### Screening films that contain oxygen for a chosen maximum atomic spin moment

The task: find which of 11 films that contain oxygen reaches a maximum atomic spin moment of 0.936 μB, within 0.100 μB, calculating one candidate at a time with r2SCAN in the unnamed code. Relaxation of the structures was done separately, with PBE.

The density of states near the Fermi level of the candidates, taken from earlier calculations, is listed below.

```
candidate         crystal structure                     film  DOS within 0.2 eV of the Fermi level (states/eV per atom)
V2SO3(100)                        –    9 Å, S at the surface                                                      0.277
Fe2TeO6(001)               P4_2/mnm                   17.9 Å                                                      0.305
SrEuO2(110)                  P4/mmm                    7.7 Å                                                      0.456
Mg3Zn4Cu2O9(010)                  –  15 Å, Cu at the surface                                                      0.094
LiLaVO4(100)                 P4/nmm                    7.6 Å                                                      0.184
VTeO(100)                      Cmmm                   12.8 Å                                                      0.514
Li2CrO3(010)                     Cc                   12.7 Å                                                      0.268
Na2CoRuO4(010)                 C2/m                    7.6 Å                                                      0.192
BaSrCuO3(100)                  Pmmn                    7.4 Å                                                      0.198
TiVO4(100)                   Pmn2_1                    8.7 Å                                                      0.164
TiRuO4(010)                    Cmmm                    6.7 Å                                                      0.062
```

In earlier results for films that contain oxygen, density of states near the Fermi level and maximum atomic spin moment mostly rise together, a higher density of states near the Fermi level coming with a larger maximum atomic spin moment. The next candidate is chosen accordingly.

For Na2CoRuO4(010), the first candidate, the maximum atomic spin moment is 2.532 μB.

The value is too high, so TiRuO4(010) is tried next for its lower density of states near the Fermi level of 0.062 states/eV per atom. It gives 1.004 μB.

This crystal is the one looked for, found after two runs.